Among 10 crystals that contain zirconium, we look for one with a bulk modulus of 291.69 GPa ± 3.00 GPa. Candidates are calculated one by one with PBEsol in the unnamed plane-wave code. Each candidate's volume per atom is already available from earlier calculations, as shown here.

| candidate | structure | volume per atom (Å³) |
|---|---|---|
| ZrAlWC | P6_3mc | 14.69 |
| Ce3ZrO8 | P4/mmm | 12.52 |
| ZrWSi | P3m1 | 17.71 |
| Ba3ZrHf2O9 | P-3m1 | 14.45 |
| ZrAlNi2 | P6_3/mmc | 14.25 |
| Zr2SnC | P6_3/mmc | 17.59 |
| ZrTaV4 | Pmma | 15.26 |
| Zr2TlC | P6_3/mmc | 18.06 |
| ZrTaAlC | P-6m2 | 15.36 |
| ZrTiVN3 | P3m1 | 9.82 |

Among crystals that contain zirconium, a larger volume per atom has mostly gone with a lower bulk modulus in earlier results, and the search uses this.

The search starts with ZrWSi, which yields 157.31 GPa. The value is too low. Moving to a smaller volume per atom, we take ZrTiVN3, whose volume per atom is 9.82 Å³, and obtain 293.20 GPa. With this result, the crystal fits the target of 291.69 GPa, and no further candidates are needed. The search took two runs.